This page tracks a search through 15 crystals that contain strontium for a minimum direct gap of 4.60 eV within 0.20 eV, with each candidate calculated separately in VASP 6.6.1 at the TASK level. These calculations start from structures that had already been relaxed with r2SCAN. Each candidate's mean atomic mass is known in advance, as shown in the following table.

| candidate | mean atomic mass (u) |
|---|---|
| BaSrSi (half-Heusler) | 84.3 |
| SrHfO3 (R-3) | 62.8 |
| SrF2 (P-62m) | 41.9 |
| SrCd3O4 (Pm-3m) | 61.1 |
| SrGaBO4 (Pnma) | 33.2 |
| SrTiO3 (R-3) | 36.7 |
| SrMg2As2 (P-3m1) | 57.2 |
| BaSrGe (half-Heusler) | 99.2 |
| Sr2TiO4 (I4/mmm) | 41.0 |
| SrMg2P2 (P-3m1) | 39.6 |
| BaSrSn (half-Heusler) | 114.6 |
| SrGaSiH (P3m1) | 46.6 |
| SrCaSb (I4/mmm) | 83.2 |
| SrMg2Sb2 (P-3m1) | 76.0 |
| Sr2ZrTiO6 (P4/mmm) | 41.0 |

The choice is guided by a pattern seen in earlier results for crystals that contain strontium: a higher mean atomic mass mostly comes with a smaller minimum direct gap.

Starting with BaSrSn, the minimum direct gap is 1.03 eV. Because the result is too low, we choose SrCaSb next, whose mean atomic mass of 83.2 u is lower. Its value is 0.78 eV. Contrary to the rule of thumb, SrCaSb takes us further from the target, which shows that the mean atomic mass alone does not decide the outcome. We carry on from here. Because the result is too low, we choose SrGaSiH next, whose mean atomic mass of 46.6 u is lower. Its value is 1.82 eV. Below target. The next choice is SrGaBO4, with a lower mean atomic mass of 33.2 u. Its result is 6.02 eV. Drawing a straight line through the two latest results suggests a mean atomic mass of roughly 37.7 u. The closest remaining crystal is SrTiO3, at 36.7 u, which yields 4.62 eV. With this result the search is complete, as this crystal is the one we set out to find.